Which of 11 crystals of space group Cmcm has a maximum zone-centre phonon frequency without LO shift of 448.5 cm⁻¹, within 30.0 cm⁻¹? Candidates are calculated one after another with PBEsol in VASP. The table below lists the mean nearest-neighbour distance of every candidate, as obtained in earlier calculations.

| candidate | mean nearest-neighbour distance (Å) |
|---|---|
| AlNi | 2.371 |
| LaAu | 3.104 |
| ZrPt | 2.753 |
| CsAuO | 2.330 |
| CuAgS | 2.297 |
| NaTaO3 | 2.078 |
| SrO2 | 1.825 |
| CsAgO | 2.339 |
| TiTa2 | 2.814 |
| Ag2SiO3 | 1.805 |
| CsCuO | 2.219 |

Earlier results for crystals of space group Cmcm show that those with a larger mean nearest-neighbour distance mostly have a lower maximum zone-centre phonon frequency without LO shift. This is used to guide the choice of candidates.

For AlNi, the first candidate, the maximum zone-centre phonon frequency without LO shift comes out as 409.1 cm⁻¹. Too low. A smaller mean nearest-neighbour distance is chosen next, that of CsAuO (2.330 Å), which yields 530.2 cm⁻¹. The result is too high. CsAgO, whose mean nearest-neighbour distance is larger at 2.339 Å, follows and gives 520.1 cm⁻¹. No crystal meeting the target of 448.5 cm⁻¹ was found. The results and the search rule place the required mean nearest-neighbour distance in the interval from 2.339 Å to 2.371 Å, and this interval is not reached by any candidate not yet computed. The result closest to it was that of AlNi, with 409.1 cm⁻¹.